This workflow looks for the thickness of a film with (0001) faces that brings the surface energy of InNi3 (P6_3/mmc) to 1.595 J/m², with a tolerance of 0.004 J/m². The calculations use r2SCAN in VASP. No run can be made at settings other than 4.2, 6.2, 8.3 and 10.4 Å.

The first run, at 4.2 Å, gives 1.487 J/m².

Because the first run was made at an extreme setting and came out too low, every remaining choice lies on one side of it. The workflow therefore moves to 8.3 Å, and this run returns 1.592 J/m².

That is close enough to the target of 1.595 J/m², and the search stops after two runs.